Search over pressure for RbMnCuN2 (P-4m2). Target net spin moment per atom: 0.52 μB ± 0.01 μB. Method LDA, program VASP. All structures were relaxed with PBE before these calculations. Runs are possible only at 0, 1.5, 3, 4.5 and 6 GPa.

Starting at 0 GPa: 0.56 μB.

Too high on the first run, which already used an extreme setting. The search can only continue on the opposite side. 3 GPa gives 0.52 μB.

That meets the target of 0.52 μB within tolerance. Search closed after two runs.